Among 8 crystals that contain boron, I searched for a minimum direct gap of 10.72 eV within 0.10 eV, running PBE0 in PySCF 2.15.1 for one candidate at a time. The structures had been relaxed with r2SCAN beforehand. Known beforehand for each candidate is its mean atomic mass:

```
candidate         mean atomic mass (u)
AlBP2 (Pmn2_1)                    24.9
Al2BSb3 (I-4m2)                   71.7
BP (zinc blende)                  20.9
BAs (wurtzite)                    42.9
GaB2As3 (P3m1)                    52.7
B4PN3 (P-43m)                     14.5
BP (wurtzite)                     20.9
BN (wurtzite)                     12.4
```

The choice is guided by earlier results for crystals that contain boron, where a higher mean atomic mass mostly came with a smaller minimum direct gap.

1. First candidate: B4PN3, with a minimum direct gap of 3.68 eV.
2. The result is too low. BN, whose mean atomic mass is 12.4 u and so lower, gives 10.72 eV.

This crystal meets the target within the tolerance. Total: two runs.